Which pressure brings the width of the top valence band of SiO2 (rutile) to 2.61 eV, within 0.01 eV, can be answered with PBE calculations in the unnamed code, and that is what was done here. Only -2, -1, 0, 0.9, 2.1, 4.5, 9 and 15 GPa are available as settings for the runs.

A first calculation at 0 GPa comes out at 2.56 eV. That is too low, and since a single run does not show which way to go, a second run was made at 9 GPa, giving 2.66 eV. From a straight line through the last two runs, the target should be met at around 4.50 GPa. The closest setting is 4.5 GPa, and it gives 2.61 eV. That meets the target within the tolerance, so we can stop here.